**Finding a target electron affinity among films that contain oxygen**

Among 11 films that contain oxygen, we look for one that reaches an electron affinity of 4.754 eV, within 0.080 eV, calculating each candidate with rev-vdW-DF2 in VASP 6.6.1. We use crystal structures that r2SCAN relaxed beforehand. For each candidate, the band gap is already known from earlier calculations:

| candidate | crystal structure | film | band gap (eV) |
|---|---|---|---|
| Ta2O5(010) | Pmmn | 19.5 Å | 1.1 |
| Zn3SO2(110) | Cmc2_1 | 15.3 Å | 1.6 |
| ZnCdO2(11-20) | P3m1 | 10.1 Å | 0.6 |
| Ga2O3(0001) | R-3c | 9.0 Å | 2.8 |
| CaMoO4(001) | I4_1/a | 11.3 Å | 3.3 |
| ZrHfO4(010) | Pc | 15.7 Å | 3.7 |
| GeSnO4(010) | Cmmm | 13.3 Å | 1.1 |
| SnSiO4(010) | Cmmm | 9.7 Å | 1.4 |
| Sc2O3(100) | C2/m | 22.5 Å | 3.8 |
| CdGeO3(11-20) | R-3c | 7.9 Å | 1.0 |
| SiGeO4(001) | P2_1/c | 9.4 Å | 2.7 |

Earlier results for films that contain oxygen show that those with a larger band gap mostly have a smaller electron affinity, and this guides the choice of the next candidate.

Starting with Sc2O3(100), we find an electron affinity of 3.006 eV.

The value falls short, so the search moves to a smaller band gap. Zn3SO2(110), at 1.6 eV, returns 4.936 eV.

This is too high, so the next candidate has a larger band gap: SiGeO4(001), with 2.7 eV. It gives 4.676 eV.

The crystal thus fulfils the condition, and the search ends after three runs.